## Matching a required density of states near the Fermi level within crystals that contain sulfur

Of 9 crystals that contain sulfur, which reaches a density of states near the Fermi level of 0.423 states/eV per atom, within 0.010 states/eV per atom? Calculations with r2SCAN in Quantum ESPRESSO 7.5 answer this, one candidate at a time. Geometries come from a prior relaxation with rev-vdW-DF2.

The mean atomic mass of each candidate is already known:

| candidate | structure | mean atomic mass (u) |
|---|---|---|
| CrS2 | CdI2 type | 38.7 |
| TaCrS4 | P-6m2 | 60.2 |
| TiNbS4 | P-6m2 | 44.8 |
| NbReS4 | P-6m2 | 67.9 |
| ReWS4 | P-6m2 | 83.0 |
| NbWS4 | P-6m2 | 67.5 |
| ZrMoS4 | P2/m | 52.6 |
| VS2 | CdI2 type | 38.4 |
| NbMoS4 | P-6m2 | 52.8 |

The choice is guided by earlier results for crystals that contain sulfur: a higher mean atomic mass usually comes with a lower density of states near the Fermi level.

1. TaCrS4 is calculated first and gives 0.398 states/eV per atom.
2. The value falls short of the target, so the next candidate has a lower mean atomic mass. NbMoS4, at 52.8 u, gives 0.422 states/eV per atom.

Result for NbMoS4: 0.422 states/eV per atom. This meets the target of 0.423 states/eV per atom.